Matching a desired maximum zone-centre phonon frequency without LO shift within crystals of space group F-43m

Among 10 crystals of space group F-43m, we look for one with a maximum zone-centre phonon frequency without LO shift of 746.02 cm⁻¹ within 20.00 cm⁻¹. The maximum zone-centre phonon frequency without LO shift is calculated for one candidate at a time with SevenNet-0 in SevenNet 0.13.0.

Below, each candidate is listed with its known mean atomic mass.

| candidate | mean atomic mass (u) |
|---|---|
| V4AlTe8 | 96.3 |
| ScTiCo4 | 54.8 |
| MgAl2N2F2 | 20.6 |
| FeCoNi2 | 58.0 |
| InCu4Au | 94.3 |
| AlCu2Mo | 62.5 |
| ScZrCo4 | 62.0 |
| NaLaTiNbO6 | 39.9 |
| ScHfCo4 | 76.5 |
| LaCdCuPd | 105.3 |

Among crystals of space group F-43m, a higher mean atomic mass mostly goes with a lower maximum zone-centre phonon frequency without LO shift. This is known from earlier results. We use it to choose the next candidate.

1. For InCu4Au, the first candidate, the maximum zone-centre phonon frequency without LO shift is 295.34 cm⁻¹.
2. The value lies below the target. The next choice is NaLaTiNbO6, with a lower mean atomic mass of 39.9 u. It gives 754.91 cm⁻¹.

This value is within the tolerance. The search ends with this crystal, after two runs.